### Searching crystals that contain beryllium for a wanted transverse speed of sound

Which of 8 crystals that contain beryllium has a transverse speed of sound of 4.17 km/s, within 0.04 km/s? To find out, we run SevenNet-0 calculations in SevenNet 0.13.0, one candidate per run.

The table below lists the mean nearest-neighbour distance of each candidate, known from earlier calculations.

| candidate | mean nearest-neighbour distance (Å) |
|---|---|
| Be4CdS5 (I-4m2) | 2.165 |
| MgBeO2 (P3m1) | 1.744 |
| Be4CdCu (F-43m) | 2.346 |
| Be2Ge (antifluorite) | 2.357 |
| MgBe8CdCu2 (P-4m2) | 2.308 |
| BeFeNi2 (P4/mmm) | 2.344 |
| Be3CdTe2S2 (Cmm2) | 2.303 |
| Zn2Be2SeS3 (P3m1) | 2.227 |

Because earlier results for crystals that contain beryllium show a larger mean nearest-neighbour distance mostly paired with a lower transverse speed of sound, the mean nearest-neighbour distance guides which candidate to try. Starting with Be4CdCu, we get a transverse speed of sound of 2.57 km/s. Below the target. Next is MgBeO2, whose mean nearest-neighbour distance is smaller at 1.744 Å, giving 4.19 km/s. That matches 4.17 km/s, so the search ends here after two runs.